Target: volume per atom of 22.513 Å³ for GaAs (zinc blende), within 0.040 Å³. Setting to vary: biaxial strain in the (001) plane. Calculations with rSCAN in GPAW 26.7.0. We can compute at -1.5, -0.75, 0, +0.75 and +1.5 % and at no other settings.

Initial setting 0 %. Got 22.914 Å³. The result is too high. From physics, stretching a crystal usually gives it more volume. So the search goes to −0.75 %. It gives 22.722 Å³.

By a straight line through the last two points, the target lies at about −1.57 %. The run at −1.5 %, the closest setting available, gives 22.524 Å³. This meets the target of 22.513 Å³. Done after three runs.

The runs above, listed in order:

<table>
<tr><th>strain (%)</th><th>volume per atom (Å³)</th></tr>
<tr><td>0</td><td>22.914</td></tr>
<tr><td>−0.75</td><td>22.722</td></tr>
<tr><td>−1.5</td><td>22.524</td></tr>
</table>